Goal: find which of 8 crystals of space group P2/m that contain molybdenum has an electron mean free path at 300 K of 8.57 nm, within 0.70 nm. We calculate the electron mean free path at 300 K one candidate at a time with PBEsol in the unnamed plane-wave code.

For each candidate, the Fermi velocity is already known from earlier calculations. The table collects these values.

```
candidate,mean Fermi velocity (×10⁵ m/s)
NbWMo2,7.53
TiTaMo2,3.99
WMo3,7.25
TiMo3,4.67
TiNbMo2,3.92
TaNbMo2,6.20
NbMo3,7.33
TaWMo2,7.59
```

The choice follows a trend from earlier results: in crystals of space group P2/m that contain molybdenum, the Fermi velocity and electron mean free path at 300 K mostly rise together, so a higher Fermi velocity points to a longer electron mean free path at 300 K.

1. Starting candidate NbWMo2. Result: 20.73 nm.
2. Too high. We pick TiMo3 with a lower Fermi velocity of 4.67 ×10⁵ m/s and obtain 8.27 nm.

This is the crystal we want, and the search ends.